Using VASP at the r2SCAN+rVV10 level, I search for the pressure that brings the volume per atom of TaS2 (R3m) to 18.8 Å³, with a tolerance of 0.1 Å³. The settings available to me were 0, 0.5, 1 and 2 GPa, and I have no results in between.

I begin at 0 GPa, where I find 19.6 Å³. At this point my result was too high. It is known that pressure lowers the volume per atom, so the next setting I chose was 0.5 GPa, and it yielded 19.4 Å³. Following a straight line through the last two runs, the target should lie near 2.00 GPa. The nearest available setting, 2 GPa, gives 18.8 Å³. This is close enough to 18.8 Å³ to meet the tolerance, and I stopped there.